For CoNi2Pd (Pmm2), the biaxial strain in the (010) plane is sought at which a density of 9.788 g/cm³ is obtained, with a tolerance of 0.030 g/cm³. All runs were carried out with EAM in LAMMPS 22 Jul 2025. The set of settings for which runs are possible is limited to -2.4, -1.2, 0, +1.2 and +2.4 %.

Starting at 0 %, the calculation yields 9.657 g/cm³. The last value was found to be too low. This points to the side of -2.4 %, because stretching a crystal usually lowers its density, and a value of 9.953 g/cm³ was obtained with that setting. The straight line through the two latest values crosses the target at roughly -1.1 %. Accordingly, -1.2 % is chosen as the nearest available setting, and 9.805 g/cm³ is obtained. This is within the tolerance of the target, 9.788 g/cm³, and the search was ended after three runs.